Calculations with PET-OMat-S, run in UPET 0.3.1, can tell us at which pressure the density of TaSiC2 (P6_3mc) comes to 7.915 g/cm³, within a tolerance of 0.020 g/cm³. The calculations can only be carried out at a fixed set of settings, namely 0, 3, 6, 9 and 12 GPa.

At 0 GPa, the starting point, the result is 7.803 g/cm³. The value so far is too low. Since pressure raises the density, the next setting to try is 6 GPa, on the side this points to. It gives 8.041 g/cm³.

Following a straight line through the latest two runs leads to roughly 2.8 GPa. At 3 GPa, the closest setting, the value is 7.924 g/cm³. With this, the target of 7.915 g/cm³ is met within the tolerance, and no further runs are needed.